The aim is to locate the biaxial strain in the (100) plane for which SiGeO4 (Cmmm) has a density of 5.20 g/cm³, accurate to 0.01 g/cm³, and LAMMPS calculations at the rigid-ion Morse level serve this purpose. It should be kept in mind that the available settings are limited to -2, -1, 0, +1 and +2 %.

The opening run is made at 0 % and returns 5.14 g/cm³.

The result so far was too low, and since stretching a crystal usually lowers its density, the next run used -1 %, which gave 5.20 g/cm³. This value is within the tolerance of the target, so no further runs were needed, and the search was complete after two runs.